## Selecting from calcium-doped crystals on the basis of change in volume per atom

Which of 13 calcium-doped crystals has a change in volume per atom of −0.5 %, within 0.1 %? The change in volume per atom is calculated with PET-OMat-S in UPET for one candidate at a time. For each candidate, earlier calculations give the distance to the site's neighbours shown in the table.

```
candidate  crystal structure                                                             defect  mean distance to neighbours (Å)
BaTiO3                  P4mm                                         Ca-doped, cell of 40 atoms                           2.8494
Sc5GaN6               P4/mmm                                         Ca-doped, cell of 48 atoms                           2.3619
Na2PS3                  C2/m                                         Ca-doped, cell of 36 atoms                           2.8993
SrAl4                 I4/mmm                                         Ca-doped, cell of 25 atoms                           3.4802
LaNbO4                I4_1/a                                         Ca-doped, cell of 24 atoms                           2.5148
ScIn3O6                   R3                                         Ca-doped, cell of 40 atoms                           2.3240
Mg3B2O6                 Pnnm                                         Ca-doped, cell of 44 atoms                           2.2895
ZrN                rock salt                                         Ca-doped, cell of 54 atoms                           2.3698
Na3Sb               P6_3/mmc                                         Ca-doped, cell of 24 atoms                           3.4616
Ba2ZrPbO6              Fm-3m                                         Ca-doped, cell of 40 atoms                           2.9756
LuSc3N4                 R-3m                                         Ca-doped, cell of 32 atoms                           2.3830
CsCdF3                  R-3m  Ca-doped, +3% biaxial strain in the (111) plane, cell of 40 atoms                           2.9878
Sr2TiReO6              Fm-3m                                         Ca-doped, cell of 40 atoms                           2.7848
```

Earlier results for calcium-doped crystals show that those with a larger distance to the site's neighbours mostly have a smaller change in volume per atom, which guides the choice among these candidates.

The search starts with Ca-doped CsCdF3, which gives −2.4 %. That is too low, so a crystal with a smaller distance to the site's neighbours comes next: Ca-doped LuSc3N4, whose distance to the site's neighbours is 2.3830 Å. It gives 1.5 %. On a straight line through the two latest results, the target lies near a distance to the site's neighbours of 2.6932 Å. Among the remaining candidates, Ca-doped Sr2TiReO6 (2.7848 Å) is closest and yields −0.5 %. The crystal thus meets the target within the tolerance, and the search ended.